Searching crystals of space group Imma for a given band gap

Goal: a band gap of 1.707 eV, with a tolerance of 0.100 eV. Candidates: 8 crystals of space group Imma. Method: r2SCAN+D3(BJ) in VASP, one crystal per run. Structures come from an earlier relaxation with r2SCAN.

For all candidates, the mean atomic mass is available beforehand:

```
candidate,mean atomic mass (u)
SrSnO3,50.87
LaGa2,92.79
SnSeS,76.58
KHg2,146.76
ZnSnO2,54.02
Cd2SnO4,58.22
MgAlInO4,32.87
Mg2SnO4,33.05
```

The choice rests on earlier results for crystals of space group Imma. There, the band gap is mostly smaller where the mean atomic mass is higher.

1. The first candidate is LaGa2. Its band gap comes out as 0.000 eV.
2. To bring the value up, the next candidate has a lower mean atomic mass: ZnSnO2 (54.02 u). It returns 1.719 eV.

With this result, the crystal sought is identified.